Which of 13 single layers had an ionisation energy of 11.07 eV, to within 0.08 eV, was determined by calculating one candidate at a time with r2SCAN+rVV10 in VASP 6.6.1. The geometries used here came from an earlier relaxation with r2SCAN+D3(BJ). Before the search, the band gap of each candidate was known from earlier calculations. The values were these.

| candidate | band gap (eV) |
|---|---|
| La2GeBr2 | 0.646 |
| GaS | 2.994 |
| ZrHfS4 | 1.537 |
| As | 1.015 |
| MoS2 | 1.781 |
| ZrSnS4 | 0.646 |
| SrBiS2F | 1.110 |
| As2Se3 | 0.853 |
| Tl2O | 1.195 |
| WMo3S8 | 1.808 |
| PbF4 | 3.328 |
| Bi2S2O | 1.143 |
| Ga2In4TeSe5 | 1.501 |

Among single layers, a larger band gap had mostly gone with a higher ionisation energy in earlier results, and the candidates were chosen accordingly.

The first candidate, ZrHfS4, gave an ionisation energy of 6.76 eV. Since the value was below the target, the search moved to a larger band gap with GaS, at 2.994 eV, which gave 6.45 eV. Contrary to the rule of thumb, GaS gave a result further from the target. The band gap evidently did not decide everything, and the search continued. A result that low called for a larger band gap. The next candidate, PbF4, with a band gap of 3.328 eV, gave 11.09 eV. With this result, the crystal that had been sought was found after three runs.